The aim is to locate the share of Mg replaced by Zn for which MgO (rock salt) has a lattice parameter a of 4.2352 Å, accurate to 0.0030 Å, and Quantum ESPRESSO calculations at the PBEsol level serve this purpose. In practice this question can only be addressed at 0, 25, 50, 75 and 100 %, since these are the only settings at which runs are possible.

The first run, at 50 %, gives 4.2426 Å.

The result exceeds the target, but one run alone does not reveal which way to move, so a further calculation at 100 % follows and gives 4.2659 Å.

A straight line through the last two runs reaches the target at about 34 %, and the nearest available setting, 25 %, gives 4.2297 Å.

Although the neighbouring settings 25 % and 50 % bracket the target of 4.2352 Å, neither result lies within the tolerance, so no setting meets the requirement. Of the two, 25 % comes closest with 4.2297 Å, and linear interpolation places the target at about 36 %.